For ZnCd3Te4 (Cm), which thickness of a film with (010) faces brings the ionisation energy to 5.57 eV, within 0.01 eV? We calculate it with PBEsol, using GPAW 26.7.0. Only 4.5, 6.8, 9 and 11.3 Å are possible settings for a run here.

At 11.3 Å the result is 5.32 eV.

The first run used a setting at the end of the range. Its result was too low. Only settings on one side remain. The next run uses 6.8 Å. It gives 5.46 eV.

We moved toward the target but not far enough. The next run, at 4.5 Å, gives 5.57 eV.

This is close enough to 5.57 eV, within the tolerance. The search ends after three runs.